# A crystal with the wanted minimum direct gap among crystals of space group R-3m

Task: among 16 crystals of space group R-3m, locate one whose minimum direct gap lies within 0.1 eV of 3.0 eV. Each candidate gets its own PBEsol calculation in GPAW.

Below, the table gives each candidate with its formation energy from earlier calculations.

```
candidate    formation energy (eV/atom)
Cs4HfTiCl12                      −2.022
InCuCl4                          −0.697
NaLuS2                           −1.862
K3Cu3Sb2                         −0.191
Y4HfSi3O14                       −3.298
RbBiTe2                          −0.590
KPt2S3                           −0.713
ScTlSe2                          −1.244
KNa4AuSb2                        −0.437
Zr3Si3N8                         −1.102
MgS2                             −0.889
K2MgC2O6                         −1.971
K4NbBiCl12                       −1.577
KIF2                             −1.851
BaSnF4                           −3.007
Sr2AsBr                          −1.644
```

Earlier results for crystals of space group R-3m show that those with a higher formation energy mostly have a smaller minimum direct gap. This guides the choice of candidates.

Starting candidate InCuCl4. Result: 1.0 eV. We need a higher value and turn to K2MgC2O6, with a lower formation energy of −1.971 eV/atom. It returns 4.1 eV. A straight line through the last two results puts the target at a formation energy of about −1.519 eV/atom. Of the candidates left, K4NbBiCl12 comes nearest (−1.577 eV/atom) and gives 0.7 eV. The linear estimate from the last two results points to a formation energy near −1.844 eV/atom. The closest remaining candidate is KIF2, at −1.851 eV/atom. Result: 2.7 eV. We fit a straight line to the last two results and find a formation energy of about −1.892 eV/atom. Among the rest, NaLuS2 (−1.862 eV/atom) is nearest. It gives 3.1 eV. That matches 3.0 eV, and the search ends with this crystal after five runs.